The target is a transverse strain of 0.306 % for Sr2RuO4 (I4/mmm), with a tolerance of 0.060 %. The setting to be varied is the strain along [100] under uniaxial stress. All runs use PBE in VASP. Runs are possible at -2, -1, +1 and +2 %, and at no other setting.

A first calculation at +2 % yields -0.626 %. The current value is too low. We recall that a crystal that is stretched in one direction usually shrinks across it. This points to +1 % as the next setting, and the calculation gives -0.315 %. A straight line through the two latest results suggests about -1.0 %. Since -1 % is the nearest setting, we run there. It gives 0.323 %. That value falls within the tolerance, and the search stops here.